Calculations with PBEsol in VASP, one candidate at a time, are used to find which of 12 crystals that contain arsenic has an electronic permittivity of 6.24, within 0.30. The table below lists the band gap for each candidate, taken from earlier calculations.

```
candidate         band gap (eV)
YAsO4 (I4_1/amd)           3.79
Ca2AsBr (R-3m)             1.30
CsHgAs3O6 (R3)             1.51
Ag6AsPS6 (R3)              0.95
AlGa4AsP4 (Imm2)           1.36
AgAsF4 (Pmn2_1)            2.11
Ta2SbAsO8 (P1)             2.35
Ca3AsBr3 (Pm-3m)           1.50
AlAsO4 (I-4)               4.38
GaAsO3 (R3m)               2.59
Al2Ga2AsP3 (Cm)            1.38
Ca3AsPO8 (R3m)             4.37
```

Since earlier results for crystals that contain arsenic show the electronic permittivity mostly falling as the band gap rises, we choose candidates with this in mind.

The first candidate is Ag6AsPS6, and its electronic permittivity comes out as 9.24.

The result is above the target. The next candidate should have a larger band gap, so we take Ta2SbAsO8 (2.35 eV) and obtain 5.76.

A straight line through the last two results puts the target at a band gap of about 2.16 eV. Of the remaining crystals, AgAsF4 comes nearest (2.11 eV), and it gives 3.73.

This goes against our rule of thumb: AgAsF4 lies further from the target. Clearly the band gap does not decide everything, and the search goes on. Since the value is too low, we look for a smaller band gap. Ca2AsBr, at 1.30 eV, gives 6.28.

This crystal meets the requirement, and we stop here after four runs.